Which of 9 crystals of space group Pnma has a minimum direct gap of 2.509 eV, within 0.200 eV? To answer this, the minimum direct gap was calculated for one candidate at a time with PBE in GPAW 26.7.0.

The mean atomic mass is already known for every candidate and is listed below.

| candidate | mean atomic mass (u) |
|---|---|
| AgSe | 93.42 |
| FeHO2 | 22.21 |
| YScO3 | 36.37 |
| AgS | 69.97 |
| KClO4 | 23.09 |
| CuSbSe2 | 85.81 |
| AgTe | 117.73 |
| Sr2Ge | 82.62 |
| CaSnO3 | 41.36 |

Earlier results for crystals of space group Pnma show that those with a higher mean atomic mass mostly have a smaller minimum direct gap. This trend guided the choice of candidates.

1. For YScO3, the first candidate, the result is 4.475 eV.
2. The value lies above the target. The search therefore moves to AgS, whose mean atomic mass of 69.97 u is higher, and obtains 0.955 eV.
3. Below target. Next is CaSnO3, chosen for its lower mean atomic mass (41.36 u), with the result 2.450 eV.

This matches 2.509 eV within the tolerance, and the search ends with this crystal.